HgPbS2 (R-3m): pressure required for a given density

The pressure at which the density of HgPbS2 (R-3m) equals 9.64 g/cm³, to within 0.04 g/cm³, is found by calculations in the unnamed code with LDA. Runs can be carried out at 0, 2, 4, 6 and 8 GPa and at no other setting.

First run: 0 GPa, result 8.85 g/cm³. With the value too low, the next setting is chosen on the side indicated by physics: pressure raises the density. This gives 2 GPa, with the result 9.08 g/cm³. Fitting a straight line to the last two runs gives roughly 6.9 GPa. The closest setting is 6 GPa, where the value is 9.47 g/cm³. The linear estimate from the last two runs is about 7.7 GPa. The next run is at the nearest setting, 8 GPa, and gives 9.65 g/cm³. The deviation from the target 9.64 g/cm³ is within the tolerance. The search ends here.